### Solving for biaxial strain in the (0001) plane at a prescribed mean nearest-neighbour distance of Sb (R-3m)

Task: find the biaxial strain in the (0001) plane at which Sb (R-3m) has a mean nearest-neighbour distance of 2.9795 Å (tolerance 0.0020 Å). Method: PBE, in VASP. The admissible settings are -1, 0, +1 and +2 %, and no others.

First run, at 0 %: 2.9538 Å. The value so far is too low. Since stretching a crystal usually moves its atoms apart, the next setting is +1 %, on the side this indicates. It gives 2.9665 Å.

The last two runs, joined by a straight line, put the target near +2.0 %. Run at +2 %, the closest available: 2.9797 Å. This is close enough to the target, and the search ends here after three runs.